Searching among crystals that contain fluorine for a crystal with a chosen band gap

Which of 15 crystals that contain fluorine has a band gap of 7.98 eV, to within 0.30 eV? The band gap is calculated for one candidate after another with MS2 in GPAW. The crystal structures used here had been relaxed beforehand with PBEsol.

The table gives the known mean atomic mass of every candidate.

| candidate | mean atomic mass (u) |
|---|---|
| LiVF3 (R-3) | 22.98 |
| LiAlF4 (Cmmm) | 18.32 |
| NaClF2 (R-3m) | 24.11 |
| Rb2GaAuF6 (Fm-3m) | 55.16 |
| KAlF4 (P4/mbm) | 23.68 |
| CrNF (Cmmm) | 28.33 |
| LiTaF3 (R-3) | 48.98 |
| RbSbF6 (R-3) | 40.15 |
| ZrNiF6 (Fm-3m) | 32.99 |
| LiF (rock salt) | 12.97 |
| InCuF4 (Cmmm) | 42.39 |
| Cu2ClF (P4/mmm) | 45.38 |
| CsPbF3 (cubic perovskite) | 79.42 |
| GaCuF4 (Cmmm) | 34.88 |
| KNa2ScF6 (Fm-3m) | 24.40 |

Guiding the choice is a rule from earlier results for crystals that contain fluorine: as mean atomic mass rises, band gap mostly falls.

Starting with LiF, the calculation gives 9.63 eV.

Too high. Next is LiVF3, whose mean atomic mass of 22.98 u is higher, with a result of 2.94 eV.

Joining the last two results by a straight line gives a mean atomic mass of about 15.44 u. LiAlF4, with 18.32 u, is nearest among those left and yields 8.10 eV.

With this result the crystal that was looked for has been found.